The problem is to find which of 14 crystals of two elements has an effective hole mass of 1.5 mₑ, within 0.1 mₑ. The effective hole mass is calculated with PBE in GPAW 26.7.0, for one candidate at a time. We begin from the values of band gap found in earlier calculations, which are given for each candidate in the table.

| candidate | structure | band gap (eV) |
|---|---|---|
| Ta2O5 | C2/m | 3.178 |
| PdP2 | C2/c | 0.340 |
| TiO2 | fluorite | 1.133 |
| CaSe | rock salt | 2.103 |
| ZrO2 | fluorite | 3.337 |
| NaI | CsCl type | 2.288 |
| GeTe | R3m | 0.553 |
| CdF2 | fluorite | 2.887 |
| Li3As | P6_3/mmc | 0.653 |
| Y2Se3 | R-3c | 1.978 |
| CO2 | P4_12_12 | 6.615 |
| Si3N4 | P31c | 4.659 |
| HfC | zinc blende | 0.283 |
| Au2S | Pn-3m | 1.840 |

The choice is guided by a tendency seen in earlier results for crystals of two elements: a larger band gap mostly goes with a larger effective hole mass.

The search starts at CaSe, whose calculated effective hole mass is 0.4 mₑ. This is too low, so a crystal with a larger band gap is taken next: Si3N4, with a band gap of 4.659 eV. It gives 1.4 mₑ. The result matches the target of 1.5 mₑ within the tolerance, so this is the crystal we were looking for.